Adjusting strain along [001] under uniaxial stress to set the band gap of SnSe (Cmcm)

Target: band gap of SnSe (Cmcm) equal to 0.25 eV, tolerance 0.01 eV. Variable: strain along [001] under uniaxial stress. Method: r2SCAN+rVV10. Program: VASP 6.6.1. Runs are available only at the following settings: -1, 0, +1 and +2 %.

Run 1, at 0 %: 0.29 eV.

This is above the target. One run does not show in which direction to move, so a second run is made at +1 %. It gives 0.33 eV.

A straight line through the last two runs reaches the target at about -1.0 %. The nearest available setting is -1 %, which gives 0.26 eV.

The result agrees with the target of 0.25 eV within the tolerance. The search is complete after three runs.